Which of 16 crystals that contain carbon has a minimum direct gap of 8.0 eV, within 0.3 eV? I calculated the minimum direct gap with r2SCAN in VASP 6.6.1, one candidate at a time. Before the calculations, the crystal structures had been relaxed with PBEsol.

I already had the mean atomic mass for each candidate, as given below.

```
candidate         mean atomic mass (u)
Si3CO8 (Cmmm)                     18.7
Si3SnC4 (P3m1)                    31.4
SiSn2CO8 (Cmmm)                   33.8
Ag2SeC2SN2 (Pm)                   47.4
CO2 (Ima2)                        14.7
SiC4 (R-3m)                       15.2
SiCO4 (P6_3mc)                    17.3
CO2 (P3_121)                      14.7
SrHfC3N6 (R3)                     35.1
Sb6C5O5 (Cm)                      54.4
ZnCO3 (R-3c)                      25.1
Ga5C3N (P6_3mc)                   44.3
CaH2CClO3 (C2/m)                  17.2
CaCdC2O6 (R-3)                    27.3
TiSi3C4 (P3m1)                    22.5
Si4SnC5 (R3m)                     29.1
```

I relied on a trend seen in earlier results for crystals that contain carbon: where the mean atomic mass is higher, the minimum direct gap mostly falls.

For the first candidate, Ga5C3N, the minimum direct gap is 0.6 eV. The result lies below the target, so the next candidate was CO2 (Ima2), with a lower mean atomic mass of 14.7 u. Its result is 7.9 eV. This crystal is the one I was looking for.